## Determination of the strain along [010] under uniaxial stress that sets the density of Zn4TeSe2S (Cm)

This search looks for the strain along [010] under uniaxial stress that gives Zn4TeSe2S (Cm) a density of 4.93 g/cm³, allowing 0.01 g/cm³. All runs are done in UPET 0.3.1 with PET-OMat-S. The settings at which a run can be performed are -2.4, -1.2, 0, +1.2 and +2.4 %, and no intermediate values are available.

The first run, at 0 %, gives 4.98 g/cm³.
With the result too high, the search turns to the side indicated by physics: stretching a crystal usually lowers its density. Accordingly, +2.4 % is run next and returns 4.93 g/cm³.
The value is within the tolerance. The search ends.